This section seeks the strain along a shortest lattice vector under uniaxial stress that brings the mean nearest-neighbour distance of WMoS4 (single layer) to 2.3959 Å within 0.0004 Å, using a series of PET-OMat-S+D3(BJ) calculations in UPET. The set of settings at which calculations were possible is limited to 0, +0.8, +1.6 and +3.2 %.

The first calculation, at 0 %, gives 2.4043 Å. A value that is too high at an extreme setting leaves only one direction open. Accordingly, +0.8 % was examined next, and it gave 2.4027 Å. The change was in the right direction but insufficient. Continuing in the same direction, a calculation at +1.6 % gives 2.4005 Å. A straight line through the preceding two runs meets the target at approximately +3.27 %. Since +3.2 % is the nearest setting available, the calculation is made there, giving 2.3958 Å. The target is thus reached within the tolerance, and the search ends here.

The complete sequence of runs is given in the table that follows, beginning with the earliest.

| strain (%) | mean nearest-neighbour distance (Å) |
|---|---|
| 0 | 2.4043 |
| 0.8 | 2.4027 |
| 1.6 | 2.4005 |
| 3.2 | 2.3958 |